We look for the biaxial strain in the (010) plane at which Mg3B2O6 (Pnnm) has a mean nearest-neighbour distance of 1.5453 Å. A deviation of up to 0.0010 Å is accepted. Each run is a PBEsol calculation with VASP. Only the settings -4.5, -3, -1.5 and 0 % are available for runs.

We start at 0 %. The result is 1.5714 Å. The last result is too high. The relevant physics is that stretching a crystal usually moves its atoms apart. -3 % lies on the side this suggests. Its result is 1.5544 Å.

A straight line through the last two runs reaches the target at about -4.6 %. The nearest available setting is -4.5 %, which gives 1.5451 Å. That is within the tolerance of the target. The search ends here.

The runs above are summed up in the next table. Rows follow the order of the runs.

```
strain (%)  mean nearest-neighbour distance (Å)
0                                        1.5714
-3                                       1.5544
-4.5                                     1.5451
```